### Screening of crystals of space group R3m that contain tellurium for a specified mean nearest-neighbour distance

Which of 10 crystals of space group R3m that contain tellurium has a mean nearest-neighbour distance of 2.6876 Å, within 0.0080 Å? Candidates are calculated one by one, using AM05 in Quantum ESPRESSO 7.5. For guidance, the mean atomic mass of each candidate, already known, is tabulated below.

| candidate | mean atomic mass (u) |
|---|---|
| ZnCdTe2 | 108 |
| MgHgTeSe | 108 |
| Cd2TeS | 96 |
| ZnHgTeSe | 118 |
| Zn2TeS | 73 |
| CdHgTeSe | 130 |
| Hg2TeS | 140 |
| NiCuTeSe | 82 |
| Mg2TeS | 52 |
| Cd3Hg2Te5 | 138 |

The selection draws on earlier results for crystals of space group R3m that contain tellurium, in which a higher mean atomic mass has mostly been accompanied by a larger mean nearest-neighbour distance.

First candidate: Cd3Hg2Te5, giving a mean nearest-neighbour distance of 2.8329 Å.

Being too high, this points towards a lower mean atomic mass. The candidate ZnCdTe2, with a mean atomic mass of 108 u, gives 2.6859 Å.

The result lies within tolerance of the target of 2.6876 Å, so the search closes with this crystal.